For Zn2Cd2HgS5 (Cm), we look for the strain along [010] under uniaxial stress that gives a volume per atom of 23.698 Å³ (within 0.006 Å³). Calculations with PBE in GPAW 26.7.0 will tell us. Keep in mind that we cannot pick any setting we like. Runs exist for -0.5, 0, +0.5 and +1 % and nothing else.

The first run is at 0 %. It gives 23.617 Å³. Physics tells us that stretching a crystal usually gives it more volume. The value is too low, so we step to +0.5 %. The result is 23.660 Å³. Draw a straight line through the last two runs. It reaches the target at about +0.94 %. The nearest available setting is +1 %. It gives 23.701 Å³. That is within the tolerance, so the search ends.